Using PBE in the unnamed code, we searched for the biaxial strain in the (0001) plane giving a maximum zone-centre phonon frequency without LO shift of 436.2 cm⁻¹ for AlGa5P6 (P3m1), to within 0.5 cm⁻¹. Runs were possible only at -1, -0.5, 0, +0.5 and +1 %.

Starting at +0.5 %, we obtained 438.2 cm⁻¹. The value was above the target, and the direction was not yet known, so we tried -0.5 % next. This gave 443.1 cm⁻¹. Following a straight line through the previous two runs to about +0.91 %, we ran at the nearest setting, +1 %, and obtained 436.0 cm⁻¹. It was within the tolerance, so the search stopped there.